A target estimated Vickers hardness among crystals of space group R3m

The aim is to find, among 16 crystals of space group R3m, a crystal whose estimated Vickers hardness comes to 8.8 GPa within 0.6 GPa. The estimated Vickers hardness of one candidate at a time is calculated with PET-OMat-S in UPET.

Earlier calculations supply the mean nearest-neighbour distance of the candidates, and the table below gathers these values.

```
candidate	mean nearest-neighbour distance (Å)
AlB3As2P2	2.06
Ge2SnN4	2.00
AlGaIn3N5	2.04
AlIn4P2N3	2.21
Ga7Sb6P	2.62
Al4Ga3Sb5As2	2.61
Al4SbAsP2	2.44
Al2PN	2.04
Ga4SbAsP2	2.44
AlBSb2	2.41
Ga6BSb4As3	2.48
B4SbAsP2	2.02
AlGa6As4P3	2.43
Si4GeC5	1.90
AlGa2B2P5	2.15
Al7As3P4	2.40
```

Earlier results for crystals of space group R3m show that those with a larger mean nearest-neighbour distance mostly have a lower estimated Vickers hardness, and this guided the choice of candidates.

The first candidate is AlGaIn3N5, which gives 10.1 GPa. Being above the target, this calls for a larger mean nearest-neighbour distance. The next candidate is therefore AlB3As2P2, whose mean nearest-neighbour distance of 2.06 Å leads to 9.8 GPa. The result is too high. A crystal with a larger mean nearest-neighbour distance is chosen next, namely AlGa2B2P5, with 2.15 Å, and the calculation gives 9.2 GPa. With this the search ended, since this crystal meets the target of 8.8 GPa, after three runs in total.